### Tuning the mean nearest-neighbour distance of B6PN5 (P-6m2) by pressure

Aim: the pressure that brings the mean nearest-neighbour distance of B6PN5 (P-6m2) to 1.5318 Å, within 0.0006 Å. Method: rev-vdW-DF2 in VASP 6.6.1. The protocol allows runs at 0, 2, 4 and 8 GPa and at no other settings.

The first run, at 4 GPa, gives 1.5289 Å. The last run left the value too low. Given that pressure usually brings the atoms closer together, the next setting should be 0 GPa. With it I get 1.5351 Å. The linear estimate from the last two runs is about 2.1 GPa. The closest setting is 2 GPa. It gives 1.5319 Å. That meets the target of 1.5318 Å within the tolerance, and the search ends after three runs.